**Selecting among films with (100) faces by work function**

This section looks for one among 12 films with (100) faces with a work function of 3.448 eV, within 0.070 eV. Candidates are calculated one at a time with rev-vdW-DF2 in CP2K 2026.2.

The following table collects known values. It lists the mean nearest-neighbour distance of each candidate, as found in earlier calculations.

| candidate | crystal structure | film | mean nearest-neighbour distance (Å) |
|---|---|---|---|
| PdSn(100) | Pnma | 12.3 Å | 2.730 |
| Hf2Nb3W3Si6Ge4(100) | – | 12 Å, Hf at the surface | 2.658 |
| Hf2Ge2SbAs(100) | – | 8 Å, As at the surface | 2.752 |
| WP2(100) | C2/m | 11.2 Å | 2.425 |
| NbWSi2Ge2(100) | – | 12 Å, Ge at the surface | 2.629 |
| AlSn2P3(100) | – | 12 Å, Al at the surface | 2.493 |
| AlGa2As2N(100) | I-4m2 | 5.7 Å | 2.219 |
| AlPt2Ge3(100) | – | 12 Å, Al at the surface | 2.484 |
| GeSn2P3(100) | – | 12 Å, Ge at the surface | 2.539 |
| Hf2Ta3(100) | C2/m | 6.9 Å | 2.766 |
| PdPtSi2(100) | Pmn2_1 | 8.8 Å | 2.405 |
| ZrHfO4(100) | Cmmm | 3.5 Å | 2.048 |

The choice is guided by earlier results. For films with (100) faces, those with a larger mean nearest-neighbour distance mostly show a smaller work function.

First, AlGa2As2N(100) is calculated. The result is 4.842 eV. The value is too high. So the search moves to a larger mean nearest-neighbour distance. The next candidate is NbWSi2Ge2(100) (2.629 Å), which gives 4.653 eV. The result is too high. The next candidate is Hf2Ta3(100), with a larger mean nearest-neighbour distance of 2.766 Å. It gives 3.482 eV. This is the crystal that was looked for. The search ends here.